### Picking out one of the crystals that contain zinc by its minimum direct gap

We have 11 crystals that contain zinc and want one whose minimum direct gap is 1.8 eV, plus or minus 0.1 eV. One candidate at a time, we calculate it with LDA in GPAW. The table below lists the formation energy for every candidate, taken from earlier calculations.

```
candidate,structure,formation energy (eV/atom)
Na2MgZnAs2,P-4m2,-0.537
Zn5HgTe6,P3m1,-0.348
ZnCu2GeS4,I-42m,-0.574
Ba2ZnMoO6,Fm-3m,-2.716
Zn6Te3SeS2,Cm,-0.570
MgZnSe2,Pmc2_1,-0.940
TiZnMoO6,Cm,-2.482
ZnCd2I6,P-3m1,-0.864
ZnSnN2,R-3m,-0.001
Zn2SiO4,I-42m,-2.281
Zn2HgS3,Imm2,-0.695
```

Earlier results for crystals that contain zinc show that those with a higher formation energy mostly have a smaller minimum direct gap. That gives us a way to choose the next candidate.

The first candidate is Na2MgZnAs2, which gives 0.6 eV.

Too low. We go to a lower formation energy and take TiZnMoO6, whose formation energy is −2.482 eV/atom. That gives 2.0 eV.

The linear estimate says a formation energy of about −2.204 eV/atom. The best match left is Zn2SiO4, with −2.281 eV/atom, and it comes out at 3.3 eV.

Against what the rule of thumb suggests, Zn2SiO4 takes us further from the target, which shows the formation energy isn't the whole story. We're over the target, so the next candidate should have a higher formation energy. Zn2HgS3 has −0.695 eV/atom, and it comes out at 0.9 eV.

Since that's too low, we look for a lower formation energy. For MgZnSe2 the formation energy is −0.940 eV/atom, and the result is 1.8 eV.

This result falls within the tolerance, which makes this crystal the one being looked for.